At which strain along [010] under uniaxial stress does the band gap of Si3GeO8 (Cmmm) come to 3.78 eV, within 0.01 eV? This is answered by PBE calculations carried out in GPAW. Only -2.25, -1.5, -0.75 and 0 % are supported as settings for new runs.

The first run, at 0 %, gives 3.56 eV. The opening run at the outermost setting gave too low a value. The search was accordingly continued on the only side left, with -1.5 %, for which 3.70 eV was obtained. Linear estimation from the last two runs gives about -2.36 %. The run is made at -2.25 %, the closest available, with the result 3.78 eV. This result lies within the tolerance of the target value, so no further runs were made.